For AlPO4 (P2_1), the question is at which biaxial strain in the (010) plane the minimum direct gap reaches 7.40 eV, within 0.01 eV. Calculations with HSE06@PBE in GPAW answer it one run at a time. The atomic positions and cell shapes come from an earlier relaxation with PBE, a different method from the one used for the values themselves. Only the following settings can be computed: -3, -1.5, 0, +1.5 and +3 %.

At 0 %, the starting point, the result is 7.28 eV.

This falls short of the target. One result alone cannot tell us the direction to go, so we try +3 % next and get 7.15 eV.

A straight line through the last two runs reaches the target at about −2.8 %. The nearest available setting is −3 %, which gives 7.40 eV.

That result lies within the tolerance, and the search ends here, after three runs.

The following table gathers the runs from the account above, from first to last.

```
strain (%)  minimum direct gap (eV)
0                              7.28
3                              7.15
−3                             7.40
```